## The biaxial strain in the (100) plane at which BaCaTi2O6 (Pmm2) attains a chosen band gap

Here the question is at which biaxial strain in the (100) plane the band gap of BaCaTi2O6 (Pmm2) comes to 3.640 eV (within 0.030 eV). Calculations with HSE06 in the unnamed plane-wave code provide the answer. Runs are available at -2.4, -1.2, 0, +1.2 and +2.4 % and at no other settings.

Beginning at 0 %, we find 3.774 eV. This is too high, and a single run does not tell us which way to go, so we made a second run at +2.4 %. It gives 4.048 eV. From a straight line through the last pair of results, the target should be reached near −1.2 %. The nearest setting available to us is −1.2 %, and it yields 3.638 eV. This is within the tolerance of the target value, so the search ends here after three runs.